The question here is at which biaxial strain in the (001) plane the volume per atom of Fe5Co3Pt2 (P4/mmm) reaches 12.50 Å³, within 0.01 Å³. We answer it with MACE-MPA-0 calculations in MACE. Calculations are possible at -3, -2, -1 and 0 %, and at no other settings.

Running at 0 % first, we obtain 12.65 Å³. The result so far is too high. Since stretching a crystal usually gives it more volume, the next run moves to −1 %, which gives 12.58 Å³. Drawing a straight line through the last two points puts the target near −2.1 %. We run at −2 %, the closest setting we can use, and get 12.50 Å³. The result falls within the tolerance, which completes the search.

Every run so far appears in the table below, in the order in which it was made.

| strain (%) | volume per atom (Å³) |
|---|---|
| 0 | 12.65 |
| −1 | 12.58 |
| −2 | 12.50 |